### BaGa2H2 (P-3m1): finding the strain along [0001] under uniaxial stress that gives the wanted density

The density of BaGa2H2 (P-3m1) should come to 5.41 g/cm³ (tolerance 0.01 g/cm³). The strain along [0001] under uniaxial stress is varied, and each setting is calculated with r2SCAN in VASP. The available settings are -3, -1.5, 0, +1.5 and +3 %, and no others can be run.

The first setting tried is 0 %, which gives 5.29 g/cm³. Current value too low. As stretching a crystal usually lowers its density, −1.5 % is the setting to try now. It gives 5.35 g/cm³. The last two runs, joined by a straight line, put the target near −3.0 %. Next is −3 %, the nearest available, with 5.41 g/cm³. This meets the target of 5.41 g/cm³. Search ends.